# Searching crystals that contain arsenic for a target band gap

We searched 14 crystals that contain arsenic for one with a band gap of 0.8 eV, within 0.1 eV. Each candidate was calculated in turn with HSE03 in VASP. The structures used here had been relaxed with PBE. The known mean atomic mass of every candidate is listed below.

```
candidate,mean atomic mass (u)
Al3GaB2AsP5 (Cm),33.5
In5As2N3 (I-4m2),76.6
AlIn3As4 (P3m1),83.9
GaInAsP (Pm),72.6
Ga3AlAs4 (R3m),67.0
Al3As2N (P3m1),40.8
AlInSbAs (Pmm2),84.6
AlInSbAs (R3m),84.6
Al2SbAs (P-4m2),62.7
TiInAs2 (P3m1),78.1
Li3As (Fm-3m),23.9
Al3Ga3As5P (P3m1),58.0
AlBSbAs (R3m),58.6
Ga2SbAs (P-4m2),84.0
```

The choice of candidates followed a trend from earlier results for crystals that contain arsenic. In these, the band gap mostly falls as the mean atomic mass rises.

1. The first calculation, for Ga3AlAs4, gives 1.1 eV.
2. The result exceeds the target. TiInAs2, with its higher mean atomic mass of 78.1 u, gives 0.0 eV.
3. A straight line through the last two results points to a mean atomic mass near 70.0 u. The nearest candidate left is GaInAsP (72.6 u), and it gives 0.8 eV.

The result lies within the tolerance. This crystal is the one sought for a target of 0.8 eV, found after three runs.